**Finding the biaxial strain in the (001) plane that gives HfWO4 (Pmn2_1) a prescribed density of states near the Fermi level**

The question to be answered is at which biaxial strain in the (001) plane the density of states near the Fermi level of HfWO4 (Pmn2_1) reaches 0.37 states/eV per atom, within 0.01 states/eV per atom. It is answered by calculations with WC in SIESTA. Calculations can be carried out at the following settings only: -1.2, 0, +1.2 and +2.4 %.

First, the calculation is carried out at +2.4 %. The result is 0.40 states/eV per atom. A result that is too high was obtained at the extreme setting used first. Hence only the settings on the remaining side need be considered. With +1.2 %, the value 0.37 states/eV per atom is found. This is within the tolerance, and the search is ended.